# Exercise: screening crystals of three elements for a chosen effective hole mass

I look among 13 crystals of three elements for one with an effective hole mass of 2.06 mₑ, within 0.10 mₑ. Each candidate is calculated separately with PBE in Quantum ESPRESSO. Before these calculations, I relaxed the crystal structures with a different method, PBEsol. For each candidate, the minimum direct gap is known from earlier work, and I collect the values in the following table.

| candidate | structure | minimum direct gap (eV) |
|---|---|---|
| YNbO4 | Cmmm | 2.527 |
| CuRhO2 | R-3m | 1.091 |
| Cd2SeS | P3m1 | 0.746 |
| CaPbF4 | R-3m | 4.965 |
| CdPb3Te4 | R-3m | 0.720 |
| K2HF | P4/mmm | 4.110 |
| Cd4SeS3 | Pm | 0.947 |
| SrSb2O6 | P-31m | 3.448 |
| InAlSb2 | P-4m2 | 0.519 |
| HfSnN2 | Ima2 | 1.677 |
| Hf2In2O7 | C2/m | 2.732 |
| RbLaS2 | R-3m | 2.814 |
| Mg6AsP3 | R-3m | 0.707 |

Earlier results for crystals of three elements show that those with a larger minimum direct gap mostly have a larger effective hole mass. I use this to choose the next candidate.

1. I start with Cd4SeS3. The calculation gives 0.29 mₑ.
2. The result is below the target. I therefore choose Hf2In2O7, with a larger minimum direct gap of 2.732 eV, and get 2.10 mₑ.

It matches the target of 2.06 mₑ within the tolerance, so this is the crystal I was looking for.